The search looks among 17 crystals that contain gallium for one with a minimum direct gap of 0.833 eV, within 0.090 eV. Candidates are calculated one by one with PBEsol in VASP. The crystal structures were relaxed beforehand with PBE.

The candidates and their known mean atomic masses are:

| candidate | mean atomic mass (u) |
|---|---|
| LuGa3O6 (R3) | 48.01 |
| AlGaS3 (C2/m) | 38.58 |
| GaAlAs2 (Cm) | 61.64 |
| Al2GaInO6 (Cm) | 33.45 |
| Ca6GaN5 (P6_3/mcm) | 31.69 |
| GaIn3O6 (R3) | 51.02 |
| YGa3O6 (R3) | 39.41 |
| AlGa4InN6 (Cm) | 42.06 |
| AlGa2As3 (P3m1) | 65.20 |
| Al2Ga3P5 (R3m) | 41.80 |
| Y3GaN4 (P3m1) | 49.06 |
| AlGa5As6 (P3m1) | 68.76 |
| Ga3In2N5 (C2) | 50.88 |
| Al2Ga3P5 (I-4m2) | 41.80 |
| CaGaGeH (P3m1) | 45.86 |
| Ga4Au4TeSe6S (Amm2) | 106.27 |
| Al2Ga3InN6 (Cm) | 38.50 |

For crystals that contain gallium, earlier results link the mean atomic mass to the minimum direct gap: where the mean atomic mass is higher, the minimum direct gap is mostly smaller. The choice of candidates follows this.

First, YGa3O6 is calculated: 2.776 eV. The target lies below this value, so AlGa5As6, at a higher mean atomic mass of 68.76 u, is calculated next: 0.208 eV. By a straight line through the two latest results, the target lies near a mean atomic mass of 61.62 u. The nearest remaining candidate is GaAlAs2, with 61.64 u, which gives 0.769 eV. The crystal matches the target of 0.833 eV. The search ends after three runs.